# Pressure at which SrAl2Si2 (P-3m1) attains the wanted lattice parameter a

The pressure at which the lattice parameter a of SrAl2Si2 (P-3m1) reaches 4.145 Å within 0.003 Å is sought. It is determined by r2SCAN calculations with GPAW. The settings available for runs are limited to 0, 1, 2 and 3 GPa.

Starting at 0 GPa, the result is 4.192 Å. It is known that pressure usually shortens the lattice parameters. With the current value too high, 1 GPa was therefore chosen next, and 4.173 Å was obtained. Not far enough yet. The next run is made further on, at 3 GPa, and gives 4.139 Å. A run at 2 GPa, between 1 GPa and 3 GPa where the target lies, yields 4.155 Å. No setting meets the target. The target of 4.145 Å lies between the results for the neighbouring settings 2 GPa and 3 GPa, but neither result is within the tolerance. The closest is 3 GPa, with 4.139 Å. A straight-line interpolation between the two reaches the target at about 2.6 GPa.